For GaSbSe3 (single layer), the biaxial strain in its plane is adjusted until the work function comes to 4.167 eV, within 0.010 eV. The work function is calculated with PBE in SIESTA. Runs are available only at 0, +1, +2 and +3 %.

Starting at +3 %, the calculation gives 4.252 eV. The starting setting was the most extreme one available. Its value exceeded the target. Settings on the far side do not exist, so the search moved the other way. With +2 %, the value is 4.170 eV. No further runs are needed. The tolerance is met.